The pressure at which BeSe (zinc blende) reaches a given band gap

The task is to find the pressure at which BeSe (zinc blende) has a band gap of 3.24 eV, within 0.02 eV. The runs use HSE06 in VASP. Before these calculations, the structures were relaxed with PBEsol. Only the following settings are available: 0, 5, 10 and 20 GPa.

A first calculation at 0 GPa yields 3.48 eV. The first run used a setting at one end of the range. Its result was too high. Only settings on one side remain. The next run uses 10 GPa and gives 3.23 eV. The tolerance is met. The search stops here.